Target: a strain normal to the plane of −0.5 % for MnFeNi2 (Pmmm), within 0.1 %. Setting varied: biaxial strain in the (001) plane. Each run is calculated with PBEsol in VASP 6.6.1. Runs are available only at the following settings: -2, -1, +1 and +2 %.

At −1 %, the first run yields 0.6 %. +2 % is chosen next because the value is too high and a crystal that is stretched in a plane usually gets thinner across it. The calculation returns −1.1 %. The linear estimate from the last two runs is about +0.9 %. The run at +1 %, the closest available setting, gives −0.6 %. The result matches the target −0.5 % within the tolerance, so no further runs are needed.

Each run mentioned so far is listed below, ordered by the time it was made.

```
strain (%),normal strain (%)
-1,0.6
2,-1.1
1,-0.6
```